At which strain along [100] under uniaxial stress does TiTaCo6 (P4/mmm) reach a volume per atom of 11.242 Å³, within 0.010 Å³? Runs with PBEsol in VASP answer this. The available settings are -3, -1.5, 0, +1.5 and +3 %, and no others can be run.

Starting at +3 %: 11.346 Å³. Current result: too high. Because stretching a crystal usually gives it more volume, 0 % is the setting to try next. The run gives 11.236 Å³. That meets the target of 11.242 Å³ within tolerance. Search closed after two runs.